Poisson's ratio of NbB2 (P6/mmm) as a function of share of Nb replaced by V

We search for the share of Nb replaced by V that brings the Poisson's ratio of NbB2 (P6/mmm) to 0.1675. The tolerance is 0.0020. All runs use PBEsol in VASP 6.6.1. We can run at 0, 33.3, 66.7 and 100 %. No other settings are possible.

The first run, at 0 %, gives 0.2080.

The first run sat at the edge of the available settings. Its value came out too high. All remaining candidates lie on one side, and 33.3 % is next. It yields 0.2010.

The last change was in the right direction. It was too small, so 66.7 % comes next. It yields 0.1878.

That step helped, but not enough. We go on to 100 %. There the value is 0.1673.

The result lies within the tolerance. No further runs are needed.

The following table collects every run, in order of execution.

| share replaced (%) | Poisson's ratio |
|---|---|
| 0 | 0.2080 |
| 33.3 | 0.2010 |
| 66.7 | 0.1878 |
| 100 | 0.1673 |